### MgF2 (rutile): the pressure required for a given lattice parameter c

For MgF2 (rutile), the pressure was sought at which the lattice parameter c equals 3.016 Å, within 0.003 Å. The answer was obtained from r2SCAN calculations in VASP. Calculations are restricted to the settings 0, 2.5, 5 and 10 GPa, and no others can be run.

First, a run at 0 GPa was made, giving 3.035 Å.

Because the result so far was too high and pressure usually shortens the lattice parameters, 2.5 GPa was chosen next. It gave 3.017 Å.

With this result the target of 3.016 Å is reached within the tolerance, and the search was ended after two runs.